It was to be found which of 11 crystals of space group R-3m reaches a mean nearest-neighbour distance of 2.66 Å, within 0.03 Å. For this, the candidates were calculated one at a time with PBE, using GPAW 26.7.0.

The mean atomic mass is already known for every candidate and is listed below:

```
candidate    mean atomic mass (u)
Ca4Li2PbBi                     74
Ce2Zn17                        73
Cs2ZrNi3F12                    42
InCuF4                         42
Ti4Cr2AlSn                     55
CaZrAs2                        70
Ag2ClF                         68
CaCo4O8                        31
InP                            73
MgGeN2                         31
CdSnAs2                        95
```

Among crystals of space group R-3m, earlier results indicate that the mean nearest-neighbour distance is mostly larger where the mean atomic mass is higher. This served as a guide in the search. For CdSnAs2, the first candidate, the mean nearest-neighbour distance came out as 2.86 Å. To bring the result down, Ce2Zn17 was taken next, as its mean atomic mass of 73 u is lower. It gave 2.65 Å. This crystal is therefore the one that was looked for, and the search was ended there.